The lattice parameter a of NaInCl4 (R-3m) should come to 4.780 Å, within 0.006 Å. I searched for the pressure that does this, using PBEsol in VASP. We can only run it at 0, 1.5, 3 and 4.5 GPa.

I started at 0 GPa. That gave 4.888 Å. We are too high at this point. It is known that pressure usually shortens the lattice parameters. That points to 3 GPa, which gives 4.804 Å. From the last two runs, a linear estimate gives roughly 3.9 GPa. So I ran 4.5 GPa, the nearest setting. That gave 4.777 Å. This lies within the tolerance of the target. The search took three runs.

The table below lists every run in order.

```
pressure (GPa)  a (Å)
0               4.888
3               4.804
4.5             4.777
```